The aim is a crystal among 13 crystals that contain germanium whose refractive index is 2.83, within 0.04. The refractive index is obtained with PBEsol in Quantum ESPRESSO 7.5 for one candidate after another.

Below is the band gap of each candidate, taken from earlier calculations.

```
candidate              band gap (eV)
GeSiC2 (P-4m2)                   1.4
Mg2GeO4 (spinel)                 3.2
MgGeO3 (Cmcm)                    2.8
RbGeCl3 (P2_1/m)                 3.5
SiGeS4 (I-4)                     2.3
TiSi4GeN8 (F-43m)                3.1
HfSiGe4N8 (R3m)                  1.9
Si2GeN4 (Imma)                   1.8
BeAg2GeS4 (I-4)                  1.3
CaGeN2 (R-3m)                    0.8
Cs2GeF6 (Fm-3m)                  6.3
Zn3SiGe2C3S3 (P31m)              1.4
TiPdGe (half-Heusler)            0.7
```

For crystals that contain germanium, earlier results link the band gap to the refractive index: where the band gap is larger, the refractive index is mostly lower. The choice of candidates follows this.

A first calculation for HfSiGe4N8 yields 2.71.

Too low, so the search moves to a smaller band gap. Si2GeN4, with 1.8 eV, gives 2.41.

With Si2GeN4, the result moves the wrong way despite the rule of thumb, so the band gap does not explain everything. The search proceeds. With the value too low, the next candidate is TiPdGe, with a smaller band gap (0.7 eV). It yields 4.64.

The result exceeds the target. GeSiC2, whose band gap is larger at 1.4 eV, follows and gives 2.75.

The target lies above this value, so BeAg2GeS4, at a smaller band gap of 1.3 eV, is calculated next: 2.80.

This is the crystal sought. The search took five runs.